The aim is to find the biaxial strain in the (110) plane at which K (bcc) has a volume per atom of 74.1 Å³, within 0.1 Å³. The runs use MACE-MPA-0 in MACE. Runs can be made at -2.4, -1.6, -0.8 and 0 % only.

At 0 %, the first result is 74.8 Å³. The result so far was too high. Since stretching a crystal usually gives it more volume, the next run used −0.8 %. It gave 74.3 Å³. The last run came closer without reaching the target. The search continues to −2.4 %. This yields 73.1 Å³. The target lies between the results at −2.4 % and −0.8 %. The next run is at −1.6 %, between the two. It gives 73.7 Å³. No available setting met the tolerance. The target of 74.1 Å³ lies between the results for −1.6 % and −0.8 %, but neither is close enough. The closer result came from −0.8 %, with 74.3 Å³. A straight line between the two results reaches 74.1 Å³ at about −1.07 %.